## Finding the pressure that gives AlGaO3 (R3c) a target minimum direct gap

Goal of this workflow: a minimum direct gap of 4.197 eV (within 0.020 eV) for AlGaO3 (R3c), reached by adjusting the pressure. Each run is a PBEsol calculation in ABINIT. The set of settings that can be run is fixed to 0, 2.5, 5 and 10 GPa.

Our first setting is 0 GPa, which gives 3.981 eV. With the first run at the end of the range already too low, every remaining candidate lies on one side. The workflow picks 5 GPa and obtains 4.190 eV. Since the value is within the tolerance, the workflow stops at this point.